The task here is to pick out, from 12 films with (100) faces that contain platinum, one with a surface energy of 2.538 J/m² to within 0.050 J/m². The surface energy is calculated one crystal after another, using MEAM in LAMMPS.

The table lists the mean nearest-neighbour distance of each candidate, known from previous calculations.

| candidate | crystal structure | film | mean nearest-neighbour distance (Å) |
|---|---|---|---|
| PtMo(100) | Pmma | 4.5 Å | 2.7384 |
| VPt3(100) | I4/mmm | 3.8 Å | 2.5867 |
| Cu6Pt(100) | C2/m | 12.9 Å | 2.5085 |
| Cu5Pt(100) | C2/m | 5.2 Å | 2.5346 |
| TiPt(100) | Pmma | 11.4 Å | 2.7714 |
| VPt2(100) | Immm | 9.6 Å | 2.6138 |
| CuPt(100) | C2/m | 14.6 Å | 2.5672 |
| Ni5Pt(100) | C2/m | 12.2 Å | 2.4874 |
| Ni6Pt(100) | C2/m | 15.0 Å | 2.4912 |
| Al2Pt(100) | I4/mcm | 12.2 Å | 2.5074 |
| Ni3Pt(100) | C2/m | 4.2 Å | 2.4841 |
| NiPt(100) | C2/m | 13.1 Å | 2.5789 |

The choice leans on earlier results for films with (100) faces that contain platinum, where a larger mean nearest-neighbour distance has mostly meant a higher surface energy. Candidate 1 is Ni3Pt(100), with a surface energy of 1.618 J/m². Too low. Going to a larger mean nearest-neighbour distance, I picked VPt2(100) (2.6138 Å), which gives 2.752 J/m². A linear estimate from the two most recent results suggests a mean nearest-neighbour distance of approximately 2.5893 Å. The nearest remaining candidate is VPt3(100), with 2.5867 Å, which yields 2.530 J/m². This crystal fits the target of 2.538 J/m². The search ends here.